Question: which share of K replaced by Cs gives KCl (rock salt) a transverse speed of sound of 1.399 km/s, to within 0.040 km/s? Runs with VASP 6.6.1 at the PBEsol level settle it. We can run at 0, 25, 50, 75 and 100 % and at no other setting.

The first run, at 25 %, gives 1.892 km/s. The value is too high. With only one point, the direction is unclear, so we try 0 %, which gives 2.220 km/s. The step went astray. At 50 %, on the other side, the result is 1.669 km/s. From a straight line through the last two runs, the estimate is 75 %. The run at 75 %, nearest to it, gives 1.522 km/s. A linear estimate from the last two runs puts the target at about 96 %, so we run the closest setting, 100 %, and get 1.411 km/s. That is within tolerance, so no further run is needed. The search took five runs.

Every run, listed in the order it was made:

| share replaced (%) | transverse speed of sound (km/s) |
|---|---|
| 25 | 1.892 |
| 0 | 2.220 |
| 50 | 1.669 |
| 75 | 1.522 |
| 100 | 1.411 |